We next determine the pressure that gives TaSO (Cmmm) a volume per atom of 15.413 Å³, within 0.030 Å³, through a series of PBE calculations in VASP. Runs are available at 0, 2, 4, 6 and 8 GPa and at no other settings.

Beginning at 0 GPa, we find 15.609 Å³.

The value so far is too high. Since pressure lowers the volume per atom, the next run moved to 2 GPa, which gave 15.431 Å³. This meets the target of 15.413 Å³ within the tolerance, which concludes the search.